Exercise: which of 11 crystals that contain chromium has a net spin moment per atom of 0.43 μB, within 0.06 μB? The net spin moment per atom is calculated with PBE in Quantum ESPRESSO, one candidate at a time. Each candidate's mean nearest-neighbour distance is known from earlier calculations and is shown in the table.

```
candidate	mean nearest-neighbour distance (Å)
YCr2BiO6 (R3)	2.085
Cr2GaCo (Heusler)	2.559
ZnCrTlFe (P4mm)	2.675
TiCrO3 (R3c)	1.986
CrTe (rock salt)	2.867
CrSe (zinc blende)	2.515
CrFePd2P2 (P-62m)	2.392
HfNbCr2N2 (P4mm)	2.099
MnCrTe2 (Imm2)	2.822
Hf3CrN4 (Pm-3m)	2.243
KCrS2 (R-3m)	2.621
```

For crystals that contain chromium, earlier results link the two properties: a larger mean nearest-neighbour distance mostly comes with a larger net spin moment per atom. This tells us which candidate to try.

The search begins with MnCrTe2, which gives 1.96 μB.

This is too high. So we pick a crystal with a smaller mean nearest-neighbour distance: HfNbCr2N2, with 2.099 Å. It gives 0.03 μB.

Draw a straight line through the last two points. It meets the target near a mean nearest-neighbour distance of 2.249 Å. The closest remaining candidate is Hf3CrN4 (2.243 Å). The result is 0.43 μB.

This crystal meets the target of 0.43 μB. We stop after three runs.